## Finding a crystal with a chosen band gap among crystals that contain boron

The aim is to find, among 15 crystals that contain boron, one with a band gap of 0.634 eV within 0.100 eV. Candidates are calculated one at a time with r2SCAN in the unnamed code.

Values of formation energy from prior calculations are available for all candidates:

| candidate | structure | formation energy (eV/atom) |
|---|---|---|
| B3SbAsP | P3m1 | 0.025 |
| LiPbBO4 | I-4 | -1.805 |
| V2B | CdI2 type | -0.228 |
| Mo3B2 | P4/mbm | -0.401 |
| AlGaBP3 | P3m1 | -0.338 |
| Al3B3SbN5 | Amm2 | -0.359 |
| Al2GaInBN5 | R3m | -0.729 |
| AlIn2BP4 | Cm | -0.222 |
| Ti2AlB | P6_3/mmc | -0.402 |
| AlB2 | P6/mmm | -0.046 |
| ScBN2 | R3m | -0.786 |
| ScBN2 | P3m1 | -0.882 |
| MgAl3B8 | C2/m | -0.115 |
| AlBN2 | Pmc2_1 | -1.210 |
| NiMo3B3 | Cmcm | -0.514 |

Among crystals that contain boron, a higher formation energy has in earlier results mostly gone with a smaller band gap. The search makes use of this. The search begins with AlBN2. Its band gap is calculated as 4.748 eV. As the value is above the target, B3SbAsP is tried next, having a higher formation energy (0.025 eV/atom). It yields 0.613 eV. With the target at 0.634 eV, this result is close enough, and the search concludes with this crystal.